Using VASP 6.6.1 with PBEsol, we look for the biaxial strain in the (0001) plane at which the minimum direct gap of Zn2AlGa3O8 (R-3m) comes to 2.66 eV, to within 0.02 eV. Runs are possible only at -1.5, -0.75, 0, +0.75 and +1.5 %.

At +0.75 %, the first run gives 2.79 eV. Since the value is too high and a single run cannot tell the direction, +1.5 % is tried next, giving 2.66 eV. This falls within the tolerance, so the search for 2.66 eV ends with two runs.